Target: a maximum zone-centre phonon frequency without LO shift of 107.22 cm⁻¹, give or take 20.00 cm⁻¹. Candidates: 12 crystals of space group Cmcm. Method: PBEsol in GPAW, one crystal per run. The table lists the mean nearest-neighbour distance of every candidate, taken from earlier calculations.

| candidate | mean nearest-neighbour distance (Å) |
|---|---|
| NaBBr4 | 2.18 |
| NaAsF4 | 1.90 |
| InBr | 2.98 |
| CuAgSe | 2.43 |
| TaB | 2.14 |
| VB | 2.00 |
| BiCN2F | 1.68 |
| NaBCl4 | 2.02 |
| CaSi | 2.74 |
| NbB | 2.13 |
| MoB | 2.07 |
| CuAuTe | 2.56 |

Earlier results on crystals of space group Cmcm link the two properties. Where the mean nearest-neighbour distance is larger, the maximum zone-centre phonon frequency without LO shift is mostly lower, and this guides which candidate to try. Starting with VB, we get a maximum zone-centre phonon frequency without LO shift of 799.53 cm⁻¹. Too high. So next a crystal with a larger mean nearest-neighbour distance: CuAuTe, whose mean nearest-neighbour distance is 2.56 Å. It gives 255.72 cm⁻¹. The last two results, on a straight line, point to a mean nearest-neighbour distance of about 2.71 Å. CaSi is closest with 2.74 Å and gives 381.64 cm⁻¹. That is further off, although the mean nearest-neighbour distance of CaSi pointed the other way. So the mean nearest-neighbour distance is only a guide. The search continues. Since that is too high, we pick a crystal with a larger mean nearest-neighbour distance, namely InBr at 2.98 Å. It gives 101.62 cm⁻¹. This is the crystal that was sought, with a value matching 107.22 cm⁻¹.